Calculations with rigid-ion Morse in LAMMPS 22 Jul 2025 are used to track down the biaxial strain in the (100) plane at which the in-plane stress of SiGeO4 (P-42_1m) comes to 12.926 GPa, allowing a margin of 1.000 GPa. Runs are available at -2.4, -1.2, +1.2 and +2.4 % and at no other settings.

At −1.2 %, the opening run comes out at −7.199 GPa. It is known that more stretching needs more tensile stress. Since the value found so far is too low, the search shifts accordingly to +2.4 %, where the result is 12.848 GPa. That is within the tolerance, so the search ends there, after two runs.